To identify a crystal with a maximum zone-centre phonon frequency without LO shift of 254.3 cm⁻¹ (tolerance 20.0 cm⁻¹) among 10 crystals that contain gallium, SevenNet-0 calculations were run in SevenNet for one candidate at a time. The following table gives the mean atomic mass of each candidate, which was available beforehand.

<table>
<tr><th>candidate</th><th>structure</th><th>mean atomic mass (u)</th></tr>
<tr><td>ZnCrGaFe</td><td>P4mm</td><td>60.74</td></tr>
<tr><td>AlGa3In2N6</td><td>P3m1</td><td>45.82</td></tr>
<tr><td>AlGaSbN</td><td>P-6m2</td><td>58.12</td></tr>
<tr><td>GaInSn2O6</td><td>R3</td><td>51.80</td></tr>
<tr><td>Li6Ga5Cd</td><td>P3m1</td><td>41.89</td></tr>
<tr><td>ZnGa4CdO8</td><td>C2/m</td><td>41.76</td></tr>
<tr><td>Y3Ga2Ir2Sb2</td><td>C2/m</td><td>114.90</td></tr>
<tr><td>GaB3Sb2As2</td><td>P3m1</td><td>61.94</td></tr>
<tr><td>AlGaInP3</td><td>Cm</td><td>50.74</td></tr>
<tr><td>ScGaInAs3</td><td>P3m1</td><td>75.71</td></tr>
</table>

The choice was guided by earlier results for crystals that contain gallium, in which a higher mean atomic mass mostly went with a lower maximum zone-centre phonon frequency without LO shift. For Y3Ga2Ir2Sb2, the first crystal calculated, the result was 206.5 cm⁻¹. The next candidate, ScGaInAs3, was chosen for its lower mean atomic mass of 75.71 u, because the previous value was too low. It gave 256.4 cm⁻¹. The crystal ScGaInAs3 met the target with 256.4 cm⁻¹, after two runs.